Biaxial strain in the (001) plane and the volume per atom of YScTa2O8 (P2)

Target: a volume per atom of 11.868 Å³ for YScTa2O8 (P2), within 0.030 Å³. Variable: biaxial strain in the (001) plane. Method: AM05 in SIESTA. The set of possible settings is fixed. It consists of -1.6, -0.8, 0, +0.8 and +1.6 %.

At +1.6 %, the first run gives 12.268 Å³.

Because stretching a crystal usually gives it more volume and the current value is too high, the next setting to try is 0 %. This yields 12.019 Å³.

By a linear estimate the target lies near −0.97 %. The nearest setting available is −0.8 %. Result: 11.885 Å³.

The target was 11.868 Å³. This result is within the tolerance, so the search ends.